A series of PBEsol calculations in Quantum ESPRESSO was undertaken to establish the biaxial strain in the (001) plane at which the strain normal to the plane of Ta5NbC6 (Pmmm) lies within 0.090 % of 0.962 %. Calculations can be carried out only at the following settings: -1.5, -0.75, +0.75 and +1.5 %.

The initial run was made at +0.75 % and produced −0.447 %. The value obtained so far is too low. Since a crystal that is stretched in a plane usually gets thinner across it, the next run was made at −0.75 %, which gives 0.453 %. A straight line through the last two runs reaches the target at about −1.60 %. The nearest available setting is −1.5 %, which gave 0.913 %. The search is therefore complete, having required three runs in total.